Using MS2 in VASP, we look for a crystal with an effective hole mass of 0.991 mₑ, within 0.090 mₑ, among 8 crystals of four elements. The candidates are calculated one by one. The structures used here come from an earlier relaxation with r2SCAN+rVV10. The table below lists the band gap for each candidate, taken from earlier calculations.

| candidate | structure | band gap (eV) |
|---|---|---|
| GeSnPb2F8 | P4mm | 3.428 |
| Ge4TeSe2S | Pm | 0.812 |
| Sn4TeSe2S | Pm | 0.488 |
| Sr2GeSnF8 | P4mm | 3.771 |
| GeBiSbTe4 | R3m | 0.517 |
| NbSn2BiO6 | R3 | 1.792 |
| GeSnSeS | P2_1/m | 0.893 |
| Pb4TeSe2S | Pm | 0.397 |

For crystals of four elements, a larger band gap mostly goes with a larger effective hole mass, according to earlier results. This helps us decide which candidate to try.

First we calculate Sn4TeSe2S and obtain 0.754 mₑ.

That is too low, so the next candidate should have a larger band gap: Ge4TeSe2S, with 0.812 eV. It gives 1.048 mₑ.

This is within the tolerance, so this crystal is the one we were looking for.